The mean nearest-neighbour distance of 13 crystals that contain tungsten is calculated one by one with LDA in SIESTA until one comes to 2.5035 Å within 0.0400 Å. Each candidate with its known mean atomic mass:

```
candidate,structure,mean atomic mass (u)
Ir3WO8,P2/m,74.0
TiTaW2,P4/mmm,149.1
VWN2,P-3m1,65.7
TaWMo2Se8,Cm,99.0
AgW3,Cu3Au type,164.8
ReW2O9,Cmmm,58.2
TaW2Mo2,I4/mmm,148.1
ZrHfW2Mo2,Imm2,138.2
WO3,Pbca,58.0
WMoSe4,P-3m1,99.3
NbWSi4,C2/m,64.8
ZrWSe4,Pmn2_1,98.5
WMoSi2Ge2,Aem2,80.2
```

Earlier results for crystals that contain tungsten show that those with a higher mean atomic mass mostly have a larger mean nearest-neighbour distance. This trend guides the choice of candidates, and it applies only to crystals that contain tungsten. The first candidate is Ir3WO8, with a mean nearest-neighbour distance of 1.9399 Å. Too low: the search moves to a higher mean atomic mass, choosing ZrHfW2Mo2 (138.2 u). The result is 2.7942 Å. Too high: the search moves to a lower mean atomic mass, choosing WMoSe4 (99.3 u). The result is 2.5305 Å. The value lies within the tolerance, so this crystal is the answer to the search.